**Screening crystals of four elements by their Young's modulus**

In this example we search among 10 crystals of four elements. The goal is a Young's modulus of 150.9 GPa, within 9.0 GPa. We run PET-MAD-S 1.6 calculations in UPET, one candidate after another.

The next table shows one known value per candidate. It is the volume per atom, taken from earlier calculations.

```
candidate   structure  volume per atom (Å³)
MgGa2GeN4        Pmm2                  11.6
Na2AlCoO4        C2/m                   9.3
NbMo3C2N2        Pmm2                  10.5
TiNb2MoS8          Pm                  19.1
Ge2SnTe2Se      P-3m1                  27.0
Al2In2SeS5         C2                  20.3
Al3Ga3AsP5         Cm                  20.8
BaSrLi2Br6     P4/mmm                  27.0
Co2PtPbO4        P2/m                  11.4
YSc3InN5           Cm                  12.3
```

For crystals of four elements, a larger volume per atom mostly goes with a lower Young's modulus. Earlier results show this. It helps us pick the next candidate.

We start with Al3Ga3AsP5. The calculation gives 116.4 GPa.

This falls short of the target. Next we look for a smaller volume per atom. We take Al2In2SeS5, whose volume per atom is 20.3 Å³. It yields 93.2 GPa.

With Al2In2SeS5, we got further from the target. The rule of thumb did not work here. Other things besides the volume per atom matter. The search goes on. As the result is too low, TiNb2MoS8 is calculated next, its volume per atom of 19.1 Å³ being smaller. It yields 149.7 GPa.

This crystal is the one we wanted. The search ends after three runs.